The question is which of 13 crystals that contain germanium has an effective electron mass of 0.30 mₑ, within 0.02 mₑ. I calculated the effective electron mass with r2SCAN in GPAW 26.7.0, one candidate at a time.

From earlier calculations we already know the band gap of every candidate:

\begin{tabular}{lrr}
\hline
candidate & structure & band gap (eV) \\
\hline
Tl6SiGeF14 & Cmmm & 3.86 \\
MgZnGe2O6 & C2/c & 3.18 \\
ZrSi2GeO8 & C2 & 5.25 \\
ZrTiGe2O6 & Pmm2 & 1.83 \\
MgSiGeSnN4 & Cm & 1.35 \\
Si3GeO8 & C2 & 5.63 \\
Hf2GeSnO8 & Cm & 3.17 \\
Be2SiGeAs4 & I-4 & 0.88 \\
GePbC2 & P-4m2 & 0.56 \\
Ga4Ge2SeS & I-4 & 0.99 \\
GeSnS4 & I-4 & 2.61 \\
TiGeO4 & Cmmm & 1.68 \\
ZnGeP2 & I-42d & 1.43 \\
\hline
\end{tabular}

Among crystals that contain germanium, the earlier data show band gap and effective electron mass mostly rising together: a larger band gap usually means a larger effective electron mass. The choice of candidates follows that.

I started with ZrTiGe2O6, which gives 0.44 mₑ.

That's above the target. Next is GePbC2, whose band gap is smaller at 0.56 eV, and it gives 0.07 mₑ.

Going by a straight line through the last two results, the target sits at roughly 1.35 eV in band gap. Next is MgSiGeSnN4 (1.35 eV), the closest match left, at 0.61 mₑ.

Drawing a straight line through the previous two points, the target should be near a band gap of 0.90 eV. The nearest remaining candidate is Be2SiGeAs4, at 0.88 eV, which gives 0.31 mₑ.

This one meets the target of 0.30 mₑ, so the search ends here after four runs.